At which share of Cd replaced by Hg does the density of CdO (rock salt) attain 8.388 g/cm³, within a tolerance of 0.200 g/cm³? This question is addressed by PBEsol calculations in the unnamed plane-wave code. Calculations could be carried out only at 0, 25, 50, 75 and 100 %.

The first run, at 75 %, gives 11.672 g/cm³. This value is too high, and since a single run does not indicate the direction of change, a second run is made at 50 %. It gives 10.583 g/cm³. The last step went in the right direction but not far enough, so the next run is made further on, at 0 %. It gives 8.266 g/cm³. At 0 %, the result of 8.266 g/cm³ satisfies the target of 8.388 g/cm³, concluding the search after three runs. An interpolation between the calculated points places exactly 8.388 g/cm³ at about 2.6 %.